# Tuning the volume per atom of Na3Ag2F5 (Immm) through the strain along [001] under uniaxial stress

For Na3Ag2F5 (Immm), we look for the strain along [001] under uniaxial stress that brings the volume per atom to 14.248 Å³, allowing a deviation of 0.007 Å³, and we do so by running PBE calculations in VASP. In answering this, we are restricted to the settings at which a run can be made, namely -2, -1, 0, +1 and +2 %.

Our first run is made at 0 % and returns 14.283 Å³. We know that stretching a crystal usually gives it more volume. With the current value too high, this points us toward -1 %, and the run there gives 14.247 Å³. That falls within the tolerance, so no further runs are needed, and the search is complete after two runs. To reach exactly 14.248 Å³, interpolation between the runs indicates a setting of about -0.97 %.